**Choosing among crystals of four elements by band gap**

Which crystal has a band gap of 5.92 eV, within 0.20 eV? There are 10 crystals of four elements to choose from. We calculate the band gap for one at a time, with PBE0@PBE in GPAW. Before these calculations, the structures had been relaxed with r2SCAN. We start from the mean atomic mass, which is known for all candidates:

```
candidate   structure  mean atomic mass (u)
Y3BiSe2O4        Amm2                  69.8
AlIn4As4P          Cm                  81.7
Ba2Zr3SnO9     P4/mmm                  54.1
ZrSnPb2O6      P4/mmm                  72.0
AlIn2BN4           Pm                  40.4
GaIn2AsP2          Cm                  72.7
Y2GaInO6           R3                  45.8
La2YNbO7         Ama2                  52.0
Ba3HfSn2O9      P-3m1                  64.8
ZnAlGaO4         Imma                  32.3
```

Earlier results for crystals of four elements show that those with a higher mean atomic mass mostly have a smaller band gap. We use this to choose the next candidate.

For Ba3HfSn2O9, the first candidate, we get 5.06 eV. The value falls short of the target. Next is Ba2Zr3SnO9, with a lower mean atomic mass, namely 54.1 u. The calculation gives 5.03 eV. For Ba2Zr3SnO9 the value moved the wrong way. The rule of thumb fails here. The mean atomic mass alone does not decide the result. We continue. We are too low. A crystal with a lower mean atomic mass should help. Y2GaInO6 has 45.8 u and gives 5.22 eV. This is too low. So we pick a crystal with a lower mean atomic mass: AlIn2BN4, with 40.4 u. It gives 2.41 eV. The value for AlIn2BN4 went away from the target. The mean atomic mass is clearly not the only factor. The search continues. We are too low. A crystal with a lower mean atomic mass should help. ZnAlGaO4 has 32.3 u and gives 5.81 eV. This matches the target of 5.92 eV, so this crystal is the answer.